### Matching a target transverse speed of sound within a set of crystals of the Cu3Au type

This search examines 12 crystals of the Cu3Au type for a transverse speed of sound of 3.8 km/s, with a tolerance of 0.1 km/s. Each candidate is calculated individually with PBEsol, using the unnamed plane-wave code. The following table gives the known mean atomic mass for every candidate.

```
candidate	mean atomic mass (u)
CoPt3	161.04
Co3Pt	92.97
Cu3Pt	96.43
YPt3	168.54
PdRu3	102.41
VRh3	89.92
NiPt3	160.98
Mg3Al	24.97
Ru3Mo	99.79
Ir3Si	151.19
YSn3	111.26
VPt3	159.05
```

For crystals of the Cu3Au type, earlier results indicate that the transverse speed of sound is mostly lower where the mean atomic mass is higher. This trend is used to choose the next candidate. The search begins with Ir3Si, which gives 2.9 km/s. The value is below the target. A lower mean atomic mass is therefore sought, and Ru3Mo (99.79 u) is calculated next, giving 3.9 km/s. This result matches the target within the tolerance, so the crystal is the one being looked for. The search required two runs.